At what pressure does NiCu2Ag3Sn2 (R3m) reach a lattice parameter c of 21.46 Å, within 0.03 Å? Calculations with LDA in CP2K can answer that, as follows. Only the following settings can be run: 0, 4, 8 and 12 GPa.

Starting at 0 GPa, the calculation gives 21.91 Å.

The value so far is too high. Since pressure usually shortens the lattice parameters, the next setting to try is 8 GPa, which gives 21.47 Å. This result is close enough to 21.46 Å, and the search ends after two runs.